Among 12 crystals that contain niobium, we seek one with a mean nearest-neighbour distance of 1.7847 Å (within 0.0300 Å). Candidates are calculated singly, with MACE-MPA-0 in MACE, until one meets this. For each candidate we already know the mean atomic mass, as listed below.

<table>
<tr><th>candidate</th><th>mean atomic mass (u)</th></tr>
<tr><td>Hf5NbN6 (P-3m1)</td><td>89.12</td></tr>
<tr><td>Nb15Al (Pm-3m)</td><td>88.79</td></tr>
<tr><td>NbRuO4 (Cmmm)</td><td>43.00</td></tr>
<tr><td>TaNbSe5 (Pmm2)</td><td>95.53</td></tr>
<tr><td>ScNbGa2Sb2 (Amm2)</td><td>86.80</td></tr>
<tr><td>HfNbP2 (P-6m2)</td><td>83.34</td></tr>
<tr><td>TiTa2NbO8 (Cmmm)</td><td>52.56</td></tr>
<tr><td>Zr3NbO8 (P-4m2)</td><td>41.21</td></tr>
<tr><td>ZrHfNb2O8 (I-42m)</td><td>48.63</td></tr>
<tr><td>HfNbN2 (Imma)</td><td>74.85</td></tr>
<tr><td>SrCaNb2O6 (P4/mmm)</td><td>40.95</td></tr>
<tr><td>TiNbSiGeO8 (I-4m2)</td><td>30.79</td></tr>
</table>

For crystals that contain niobium, previous results indicate that the mean nearest-neighbour distance is mostly larger where the mean atomic mass is higher. The search makes use of this when choosing the next crystal.

We start with Hf5NbN6. Its mean nearest-neighbour distance is 2.2468 Å.

Since the value exceeds the target, the next candidate should have a lower mean atomic mass. This is TiTa2NbO8, at 52.56 u, which yields 2.0104 Å.

As the result lies above the target, the next choice is SrCaNb2O6, with a lower mean atomic mass of 40.95 u. It gives 2.1903 Å.

Here the rule of thumb fails, as SrCaNb2O6 is further from the target. Since mean atomic mass is not all that counts, we proceed with the search. As the result lies above the target, the next choice is TiNbSiGeO8, with a lower mean atomic mass of 30.79 u. It gives 1.7651 Å.

The result fits the target, so this is the crystal in question. In all, four runs were made.